Our goal here: a mean nearest-neighbour distance of 2.139 Å for NbB (Cmcm), within 0.001 Å, by choosing the right shear strain between [010] and [001]. All runs are done with r2SCAN in the unnamed plane-wave code. Runs can only be done at the following settings: 0, +1.12, +2.25 and +3.38 %.

Our starting point is 0 %, with a result of 2.146 Å. The first run used the setting at one end of the range, and its result was already too high. That leaves only the settings on one side, so the next run uses +2.25 %, which gives 2.132 Å. Fitting a straight line to the last two points gives about +1.1 %. The closest setting we can use is +1.12 %, with a result of 2.139 Å. That falls within the tolerance, so the search is finished.